We want to find the biaxial strain in the (001) plane at which FeCo (CsCl type) has a Fermi velocity of 3.817 ×10⁵ m/s, give or take 0.010 ×10⁵ m/s. To get there we run PBE calculations in GPAW. We took the structures as relaxed with PBEsol and did not relax them again. The list of possible settings is short: -3, -2, -1 and 0 %. Nothing outside that list can be run.

Starting at −2 %, we get 3.775 ×10⁵ m/s.

Too low so far, and one run doesn't tell us the direction. We try −1 % next and get 3.841 ×10⁵ m/s. We end up with −2 % and −1 %, two neighbouring settings whose results bracket 3.817 ×10⁵ m/s without either falling within the tolerance. The closer one is −1 %, at 3.841 ×10⁵ m/s. A straight line between them crosses the target at about −1.4 %.